### Comparing crystals of three elements against a target band gap

Calculations with HSE06, run in the unnamed code, are made one candidate at a time to find which of 8 crystals of three elements reaches a band gap of 1.48 eV, within 0.20 eV. Before these calculations, all structures were relaxed with LDA.

The table below lists the mean atomic mass of each candidate, which is already known.

```
candidate          mean atomic mass (u)
GaAlSb2 (R3m)                     85.06
MgMoN2 (P6_3/mmc)                 37.07
Si2Ge3Sn (P3m1)                   65.46
ScAlO3 (R-3)                      23.99
MoTeO6 (P4/mbm)                   39.94
MgSiO3 (R-3)                      20.08
CdNiS2 (Fd-3m)                    58.81
In4SbAs3 (P-43m)                 100.73
```

Earlier results for crystals of three elements show that those with a higher mean atomic mass mostly have a smaller band gap. This guides the choice of candidates.

For ScAlO3, the first candidate, the calculated band gap is 6.52 eV. The result lies above the target. The next candidate therefore has a higher mean atomic mass: Si2Ge3Sn, at 65.46 u, which gives 0.51 eV. Next comes CdNiS2, whose mean atomic mass of 58.81 u is closest to the linear estimate of 58.77 u. Its result is 0.00 eV. Against expectation, CdNiS2 gives a value further from the target, so the mean atomic mass is only part of the picture. The search continues. Since the value is too low, we turn to MoTeO6, with a lower mean atomic mass of 39.94 u. The result is 1.40 eV. That matches the target of 1.48 eV, so this is the crystal that was sought.